The task is to pick, from 13 crystals that contain lanthanum, the one whose band gap is 2.93 eV within 0.20 eV. We work through the candidates one by one, using PBE in CP2K. The geometry of each crystal comes from an earlier relaxation with r2SCAN, a separate method. Each candidate's mean atomic mass is known in advance and appears in the table.

```
candidate          mean atomic mass (u)
LaMnSbO (P4/nmm)                     83
La2Y2Sc2O9 (P3m1)                    46
LaPd2P2 (I4/mmm)                     83
LaYAl2O6 (I-42m)                     38
LaCu3Pt2 (P6/mmm)                   120
NaLaSn2O6 (I-42m)                    50
La2Pd4As3P (Amm2)                    96
La2Lu2Y2O9 (P3m1)                    63
LaYH6O6 (P-6)                        24
LaY (P3m1)                          114
NaLaHf2O6 (I-42m)                    61
LaLuSc2O6 (P-3m1)                    50
La2ScInO6 (R3)                       53
```

For crystals that contain lanthanum, earlier results suggest that a higher mean atomic mass usually goes with a smaller band gap. This helps us decide which candidate to try.

We start with LaMnSbO. The calculation gives 0.44 eV.

The result is below the target. Following the rule of thumb, we move to a lower mean atomic mass and choose La2Y2Sc2O9 (46 u), which gives 2.80 eV.

This lies within the tolerance, so the search ends with this crystal.